Volume per atom of BiSbTe2Se (R3m) as a function of biaxial strain in the (0001) plane

Calculations with PET-OMat-S+D3(BJ) in UPET were used to determine the biaxial strain in the (0001) plane at which the volume per atom of BiSbTe2Se (R3m) reaches 30.968 Å³, within 0.040 Å³. No settings other than 0, +1.2, +2.4 and +3.6 % were considered in the calculations.

The first run, at +2.4 %, gives 31.261 Å³.

The next run used +1.2 %, which gave 30.956 Å³. This setting was chosen on the side indicated by physics, since stretching a crystal usually gives it more volume and the preceding value was too high.

The target 30.968 Å³ is thereby reached within the tolerance, and no further runs were made.